### Which biaxial strain in the (10-10) plane gives Li2NbBiO6 (R3) the wanted density

MACE-MPA-0+D3(BJ) calculations in MACE are used to find the biaxial strain in the (10-10) plane that gives Li2NbBiO6 (R3) a density of 6.09 g/cm³. A result within 0.02 g/cm³ counts as a match. Calculations can be run at -2, -1, 0, +1 and +2 % and at no other settings.

The first calculation is done at 0 %. It gives 6.04 g/cm³.

The last result was too low. The choice of the next setting follows from the fact that stretching a crystal usually lowers its density. That setting is -1 %. It yields 6.12 g/cm³.

-1 % and 0 % are neighbouring settings. The target of 6.09 g/cm³ lies between their results. Neither result is within the tolerance. The closer one is -1 %, with 6.12 g/cm³. A straight line between the two results reaches 6.09 g/cm³ at about -0.6 %.